To find which of 12 crystals that contain gallium reaches a volume per atom of 10.740 Å³ within 0.600 Å³, the candidates are calculated in turn with PBE in VASP 6.6.1.

The following table gives the mean atomic mass of every candidate, which is known in advance.

| candidate | mean atomic mass (u) |
|---|---|
| Sc6Mn6Ga16Os (Immm) | 65.70 |
| AlGa3In2As6 (C2) | 76.28 |
| GaHO2 (Pa-3) | 25.68 |
| AlGaIn4N6 (Cm) | 53.34 |
| Li4GaIn3Se8 (R3m) | 67.11 |
| TbGaNi4 (P6/mmm) | 77.24 |
| Ga2PdPt5 (I4/mmm) | 152.66 |
| ScAlGa2N4 (R3m) | 33.43 |
| GaMo4P2C (P-3m1) | 65.94 |
| GdGa2Cu (Cmmm) | 90.06 |
| Ba2Ga4Ni5 (Cmce) | 77.00 |
| TiGa3O6 (R3) | 35.30 |

Among crystals that contain gallium, a higher mean atomic mass has mostly gone with a larger volume per atom in earlier results. This trend guides the choice of candidates.

For the first candidate, ScAlGa2N4, the calculation gives 9.889 Å³. The last result falls short of the target, so AlGaIn4N6 is calculated next, with a higher mean atomic mass of 53.34 u. It gives 14.290 Å³. The last two results, joined by a straight line, meet the target at a mean atomic mass of about 37.28 u. Of the remaining crystals, TiGa3O6 (35.30 u) is closest. It gives 10.411 Å³. The search is complete after three runs, because this crystal matches the target within the tolerance.